The aim is the share of Zn replaced by Ag that brings the lattice parameter c of Nb4Zn3Al6Si3 (Pmm2) to 8.7316 Å within 0.0100 Å. The calculations use PBEsol in VASP 6.6.1. Calculations are available only at 0, 33.3, 66.7 and 100 %.

A first run at 66.7 % returns 8.9635 Å. The value is too high. One run cannot indicate the direction, so we add a second run at 0 %, which gives 8.6857 Å. The target falls between the values at 0 % and 66.7 %. A run at the intermediate setting 33.3 % gives 8.7356 Å. The result meets the target of 8.7316 Å within the tolerance, ending the search after three runs. By interpolating between the runs, we estimate that exactly 8.7316 Å corresponds to about 30.6 %.